Matching a wanted Young's modulus among crystals of three elements

In this exercise we look among 11 crystals of three elements for one with a Young's modulus of 55.65 GPa, within 10.00 GPa. The Young's modulus is calculated for one candidate at a time with PET-OMAD-S in UPET.

From earlier calculations we know the mean nearest-neighbour distance of each candidate, and these values are collected in the table that follows.

| candidate | mean nearest-neighbour distance (Å) |
|---|---|
| Al4SiC2 (R-3m) | 2.043 |
| NiIr3Si8 (Pm-3m) | 2.373 |
| ReWO6 (P4/mbm) | 1.881 |
| TaW6Mo (R-3m) | 2.736 |
| AlCuS2 (I-42d) | 2.269 |
| Nb4CN3 (P4/mmm) | 2.182 |
| LiNi2P2 (I4/mmm) | 2.319 |
| HfSO (P2_13) | 2.227 |
| TiNi2Sn (Heusler) | 2.615 |
| Zr2HfB6 (R-3m) | 2.048 |
| LaPdPb2 (P4/mmm) | 3.261 |

Among crystals of three elements, earlier results show that the Young's modulus is mostly lower when the mean nearest-neighbour distance is larger, which gives us a sensible order in which to test the candidates.

The first candidate is Al4SiC2, and the calculation gives 147.63 GPa.

Too high. A crystal with a larger mean nearest-neighbour distance should bring us closer, so we try LiNi2P2 with 2.319 Å, which gives 113.75 GPa.

A straight line through the last two results puts the target at a mean nearest-neighbour distance of about 2.792 Å. Of the candidates left, TaW6Mo is closest, at 2.736 Å. It gives 288.67 GPa.

Contrary to the rule of thumb, TaW6Mo takes us further from the target. Clearly the mean nearest-neighbour distance does not decide everything, and the search goes on. Because the value is above the target, we look for a larger mean nearest-neighbour distance and take LaPdPb2 (3.261 Å). Its result is 55.52 GPa.

This is the crystal we wanted, found after four runs.